# Picking one of the crystals that contain antimony by its minimum optical phonon frequency

We search 10 crystals that contain antimony for one with a minimum optical phonon frequency of 46 cm⁻¹, give or take 2 cm⁻¹, running PBEsol in the unnamed plane-wave code for one candidate at a time.

The bulk moduli of the candidates come from earlier calculations and are listed below.

| candidate | structure | bulk modulus (GPa) |
|---|---|---|
| Mg2TaSb3O12 | Cmm2 | 175 |
| Ca6BiSbN2 | Fm-3m | 61 |
| GaIn3Sb3N | Pmm2 | 56 |
| Al2Ga2Sb3As | R3m | 56 |
| MgSn2Sb2 | R-3m | 47 |
| In4SbP3 | Cm | 59 |
| Ba2ScSbO6 | P4/mmm | 142 |
| In5SbAsP3 | R3m | 58 |
| Zn2Ni2SbAs | P4mm | 128 |
| AlGa3Sb2As2 | Cm | 60 |

For crystals that contain antimony, earlier results link a higher bulk modulus to a higher minimum optical phonon frequency in most cases. That guides which candidate comes next.

1. We start with Zn2Ni2SbAs and get 90 cm⁻¹.
2. Too high. We pick GaIn3Sb3N with a lower bulk modulus of 56 GPa and obtain 28 cm⁻¹.
3. We need a higher value and turn to Ca6BiSbN2, with a higher bulk modulus of 61 GPa. It returns 84 cm⁻¹.
4. Since the value is too high, we try In4SbP3, which has a lower bulk modulus (59 GPa). Result: 38 cm⁻¹.
5. Too low. We pick AlGa3Sb2As2 with a higher bulk modulus of 60 GPa and obtain 47 cm⁻¹.

This crystal fits 46 cm⁻¹, so the search closes after five runs.